Selecting crystals that contain tantalum by their formation energy: a worked example

Goal: among 14 crystals that contain tantalum, find one whose formation energy is -1.11 eV/atom within 0.09 eV/atom. Method: SevenNet-0 calculations in SevenNet, one candidate after another. Earlier calculations give the mean nearest-neighbour distance of each candidate, as listed below.

| candidate | structure | mean nearest-neighbour distance (Å) |
|---|---|---|
| TaNbC2 | Imm2 | 2.2746 |
| TiTa2Al9 | C2/m | 2.7035 |
| Ta4N5 | I4/m | 2.1250 |
| Ti2TaNbN4 | Pmm2 | 2.1550 |
| TaW2N3 | P-62c | 2.2162 |
| TaVW2 | Pmmm | 2.7196 |
| TaNbCo4 | P-6m2 | 2.5042 |
| Rb3TaNb2O9 | Cm | 2.1075 |
| Hf3TaW2N6 | P-6 | 2.1404 |
| TaSbS5 | Cmcm | 2.3552 |
| Ta6CN2 | P-31m | 2.1795 |
| LuTaO4 | P2_1/c | 1.9892 |
| Ta2WMo | Immm | 2.7746 |
| HfTaCN | R3m | 2.2351 |

For crystals that contain tantalum, earlier results give a useful rule: when the mean nearest-neighbour distance is larger, the formation energy is mostly higher too. The choice below follows this rule.

1. First, LuTaO4 is calculated. The result is a formation energy of -3.32 eV/atom.
2. The value is short of the target, so a crystal with a larger mean nearest-neighbour distance comes next. For TaNbCo4, with 2.5042 Å, the result is -0.22 eV/atom.
3. From the last two results, a straight line points to a mean nearest-neighbour distance near 2.3563 Å. TaSbS5 is nearest among those left, with 2.3552 Å, and gives -0.18 eV/atom.
4. For TaSbS5, the value went the wrong way, contrary to the rule of thumb. This shows that the mean nearest-neighbour distance is not the only factor. We continue. To lower the result, we choose a smaller mean nearest-neighbour distance. The candidate Rb3TaNb2O9 (2.1075 Å) gives -2.47 eV/atom.
5. Linear estimate: a mean nearest-neighbour distance of about 2.2546 Å. Nearest candidate left: HfTaCN, with 2.2351 Å. Result: -1.16 eV/atom.

No further crystals need to be checked, because this result is within the tolerance. This crystal is the one that was looked for.